### Tuning the lattice parameter a of KBr (CsCl type) by share of K replaced by Cs

The task is to locate the share of K replaced by Cs at which KBr (CsCl type) reaches a lattice parameter a of 4.1908 Å, with a tolerance of 0.0200 Å. Calculations were done with PBE in VASP 6.6.1. Runs are available only at 0, 25, 50, 75 and 100 %.

The first run, at 0 %, gives 4.0405 Å.

Run one was made at the end of the range and returned too low a value. That leaves settings on one side only. 25 % comes next and gives 4.1538 Å.

Continuing in the same direction to 50 % yields 4.2461 Å.

Between 25 % and 50 %, which are adjacent settings, the results straddle the target of 4.1908 Å. Neither falls within tolerance, so the search stops with no setting found. 25 % comes closest with 4.1538 Å, and a straight line between the two results gives roughly 35 %.

Each run discussed so far appears in the following table, listed in the order it was made.

```
share replaced (%),a (Å)
0,4.0405
25,4.1538
50,4.2461
```